Which pressure gives Cu2O (Pn-3m) a lattice parameter a of 4.20 Å, to within 0.01 Å? We find out by calculating with SevenNet-l3i5 in SevenNet. We can only run calculations at 0, 2, 4 and 6 GPa, so those are the settings we have to work with.

We begin with 0 GPa, which gives 4.28 Å. Right now we are too high. Here the physics helps: pressure usually shortens the lattice parameters. That points us to 2 GPa, which gives 4.25 Å. The linear estimate from the last two runs puts the target at about 5.3 GPa. So we go to 6 GPa, the nearest setting we have, which gives 4.20 Å. That is within the tolerance, so we stop here after three runs.